The question is which of 12 crystals of the Cu3Au type reaches a transverse speed of sound of 2.674 km/s, within 0.080 km/s. We answer it by calculating one candidate after the other with MACE-MPA-0 in MACE.

The volume per atom of each candidate is known from earlier calculations and is listed below.

```
candidate  volume per atom (Å³)
VRu3                      13.79
SrCa3                     45.44
NiTc3                     13.51
TaHg3                     20.23
NaBi3                     30.56
NiIr3                     13.80
Ir3Si                     14.01
Co3Cu                     11.18
Pd3Ir                     14.95
LuTl3                     26.42
GaIr3                     14.62
YZr3                      25.05
```

To choose the next candidate, we use a trend seen in earlier results for crystals of the Cu3Au type: where the volume per atom is larger, the transverse speed of sound is mostly lower. We begin with TaHg3, for which the calculation gives 1.546 km/s. The value lies below the target. Moving to a smaller volume per atom, we calculate Co3Cu, whose volume per atom is 11.18 Å³, and get 3.155 km/s. A linear estimate from the last two results points to a volume per atom of about 13.89 Å³. Of those left, NiIr3 is nearest at 13.80 Å³. It gives 2.939 km/s. By a straight-line estimate, we want a volume per atom of about 17.01 Å³. The remaining candidate closest to this is Pd3Ir, at 14.95 Å³, and it gives 2.353 km/s. This is too low, so we turn to a crystal with a smaller volume per atom: Ir3Si, whose volume per atom is 14.01 Å³. It gives 2.651 km/s. This value is within the tolerance, so this crystal is the one we wanted.